The objective was a mean nearest-neighbour distance of 2.513 Å, within 0.030 Å, from one of 10 crystals of space group P-6m2. Candidates were calculated one after another in VASP with PBE. For all candidates, the mean atomic mass was available beforehand, as listed below.

| candidate | mean atomic mass (u) |
|---|---|
| Zr3Mn3Sn2 | 84.49 |
| Mn2CdSb | 86.01 |
| ZrHfCN | 73.93 |
| YAlCo3Si | 53.46 |
| Cr4AlGaC2 | 41.09 |
| CdNi6Hg2Pb3 | 123.95 |
| Tl3ICl2 | 135.16 |
| Na2TaZnO4 | 44.54 |
| Y2MgS4 | 47.19 |
| Co3Mo | 68.19 |

Earlier results for crystals of space group P-6m2 showed that those with a higher mean atomic mass mostly had a larger mean nearest-neighbour distance. This trend was used to choose the next candidate. The first candidate was Tl3ICl2, with a mean nearest-neighbour distance of 3.321 Å. Since the value exceeded the target, Co3Mo was chosen for its lower mean atomic mass of 68.19 u. The result was 2.502 Å. This crystal fulfilled the target, 2.513 Å, and the search ended after two runs.